Using PBEsol in VASP 6.6.1, we searched for the biaxial strain in the (0001) plane giving a mean nearest-neighbour distance of 2.6032 Å for Na2HCl (R-3m), to within 0.0020 Å. The available runs covered 0, +1, +2 and +3 % and no other settings.

Starting at 0 %, we obtained 2.5886 Å.

The value was too low. Since stretching a crystal usually moves its atoms apart, the next run used +1 %, which gave 2.6025 Å.

This met the target: at +1 %, the result was 2.6025 Å, reached in two runs.